The task is to find the pressure at which LuSc2AlO6 (P-6m2) has a density of 5.518 g/cm³, within 0.009 g/cm³. The calculations use r2SCAN in VASP 6.6.1. Results can be obtained at 0, 1.5, 3 and 6 GPa only.

The first run is at 0 GPa and gives 5.346 g/cm³.

So far the value is too low. It is known that pressure raises the density. This points to 1.5 GPa as the next setting. The result is 5.391 g/cm³.

A linear estimate from the last two runs puts the target at about 5.7 GPa. The closest setting on offer is 6 GPa. It gives 5.519 g/cm³.

This is within the tolerance. The search ends.